A search of crystals that contain silver for a given formation energy

The formation energy is to be calculated with PBEsol in VASP, one crystal at a time, until one of 10 crystals that contain silver is found with a value of -1.6231 eV/atom, within 0.0700 eV/atom. The mean atomic mass of each candidate is already known and is listed below.

```
candidate    structure  mean atomic mass (u)
AlAg2Ru2As        P4mm                 86.63
Ag3SCl              R3                 78.22
Ag2HgSiSe3O         Cm                 87.17
NaAl2AgSe4         I-4                 62.59
K2AgPdF6         Fm-3m                 40.65
MnAgF4           P-43m                 39.80
AlNiAg2          F-43m                 75.35
Ag3SbTe4         Pm-3m                119.47
Zn2InAgSe4       I-42m                 83.67
FeAgAsCl           R3m                 68.52
```

Among crystals that contain silver, a higher mean atomic mass has mostly gone together with a higher formation energy in earlier results. The search uses this as a guide.

We start with NaAl2AgSe4. Its formation energy comes out as -0.7722 eV/atom. The value is too high. We move to a lower mean atomic mass and take MnAgF4 (39.80 u), which gives -1.6374 eV/atom. The deviation is within the tolerance. The crystal sought has therefore been found after two runs.